**Screening crystals that contain tungsten by elastic constant C13**

We screen 11 crystals that contain tungsten for an elastic constant C13 of 260.26 GPa, with a tolerance of 7.00 GPa. Each calculation uses SevenNet-l3i5 in SevenNet 0.13.0 and treats a single candidate.

The following table lists the volume per atom of every candidate from earlier calculations.

```
candidate         volume per atom (Å³)
TaW2N3 (P-6m2)                  10.372
Ta3W3C2N (P3)                   13.092
Nb2Co7WMo3 (R3m)                13.074
Sr3FeWO7 (I4mm)                 14.257
HfWCN (P3m1)                    11.115
TiAl6W (P4/mmm)                 15.341
WMoO6 (P4/mmm)                  14.327
NiWGe (I4mm)                    14.684
Ta2Co9W (P-3m1)                 11.873
RuWSi3Ge (P4mm)                 13.878
Ti2Nb3WN6 (P3m1)                10.485
```

The choice of candidates follows a trend in earlier results for crystals that contain tungsten. There, a larger volume per atom mostly comes with a lower elastic constant C13. Ti2Nb3WN6 is calculated first. The result is 221.85 GPa. Since the value is below the target, we try TaW2N3, with a smaller volume per atom of 10.372 Å³. This gives 263.78 GPa. This crystal is therefore the one sought, and the search ends.